Aim of this series: the biaxial strain in the (001) plane giving Rb2Pd3Se4 (Fddd) a volume per atom of 25.63 Å³ within 0.04 Å³, found from runs with MACE-MPA-0+D3(BJ) in MACE 0.3.16. Runs were possible only at -1.5, -0.75, 0, +0.75 and +1.5 %.

The first run, at +0.75 %, gave 26.21 Å³. So far the result was too high. It is known that stretching a crystal usually gives it more volume. On that basis 0 % was chosen next. It gave 26.02 Å³. The last two results, joined by a straight line, put the target near -1.54 %. The next run was at -1.5 %, the closest available, and gave 25.62 Å³. The run at -1.5 % gave 25.62 Å³, which met the target of 25.63 Å³. This took three runs.